The question here is which biaxial strain in the (001) plane sets the volume per atom of SrHfO3 (I4/mcm) to 13.15 Å³, within 0.02 Å³, and we answer it with PBEsol calculations in VASP. The available settings are -2.25, -1.5, -0.75 and 0 %, and no others.

A first calculation at 0 % gives 13.44 Å³. The current result is too high. It is known that stretching a crystal usually gives it more volume. The search accordingly steps to -1.5 %, where the value becomes 13.14 Å³. The value falls within the tolerance, and the search concludes here.